Selecting from films with (100) faces that contain nitrogen by density of states near the Fermi level

We have 11 films with (100) faces that contain nitrogen and want one with a density of states near the Fermi level of 0.580 states/eV per atom, within 0.020 states/eV per atom. The density of states near the Fermi level is calculated for one candidate at a time, with PBE using Quantum ESPRESSO 7.5. We begin with what is already known. Earlier calculations provide the mean nearest-neighbour distance for every candidate, and these values are collected here.

```
candidate        crystal structure                    film  mean nearest-neighbour distance (Å)
Ca3Mg2N10(100)                   –  9 Å, Mg at the surface                               1.6086
Hf3TiNb2N6(100)               C2/m                   6.7 Å                               2.1561
Zr3Ti2N5(100)                 C2/m                   3.5 Å                               2.0502
Zr2Hf3N5(100)                 C2/m                  14.0 Å                               2.1823
RuMoN2(100)                   Pnnm                   4.9 Å                               2.0702
TaVN2(100)                    Imm2                   5.8 Å                               2.0279
HfNb3N4(100)                  Imm2                   7.5 Å                               2.1132
Ti3MoN2(100)                  Imm2                   6.3 Å                               2.0098
RuWN(100)                   P4/nmm                   4.2 Å                               2.0127
Ti3NbN4(100)                I4/mmm                   4.3 Å                               2.0836
Ga3AsN2(100)                 I-4m2                   5.3 Å                               2.0343
```

Earlier results for films with (100) faces that contain nitrogen show that those with a larger mean nearest-neighbour distance mostly have a lower density of states near the Fermi level, and this guides the choice of candidates.

The search starts with Hf3TiNb2N6(100), which gives 0.418 states/eV per atom. Below the target: a smaller mean nearest-neighbour distance is needed, and Ga3AsN2(100), at 2.0343 Å, gives 0.150 states/eV per atom. Here the result for Ga3AsN2(100) went the wrong way, against what the rule of thumb suggests. The mean nearest-neighbour distance is therefore not all that counts. We continue with the search. As the value falls short of the target, a crystal with a smaller mean nearest-neighbour distance is chosen next. This is Ca3Mg2N10(100), at 1.6086 Å, and the result is 0.587 states/eV per atom. This crystal therefore meets the target, and the search stops after three runs.